From 10 crystals with the wurtzite structure, a crystal with a band gap of 5.07 eV, within 0.20 eV, was sought. Each candidate was calculated individually with LDA (VWN) in FLEUR. All crystal structures had been relaxed with PBE before these calculations.

The search was guided by the known mean atomic mass of each candidate, given in the table below.

| candidate | mean atomic mass (u) |
|---|---|
| BP | 21 |
| ZnO | 41 |
| BeSe | 44 |
| InN | 64 |
| SiGe | 50 |
| CdSe | 96 |
| AlN | 20 |
| BN | 12 |
| GaSb | 96 |
| GaN | 42 |

The choice was guided by earlier results for crystals with the wurtzite structure, in which a higher mean atomic mass mostly went with a smaller band gap.

Starting with ZnO, we obtained 0.67 eV. The result was too low, so a crystal with a lower mean atomic mass was chosen next: BN, with a mean atomic mass of 12 u. It gave 4.99 eV. This crystal was therefore the one sought, and the search ended.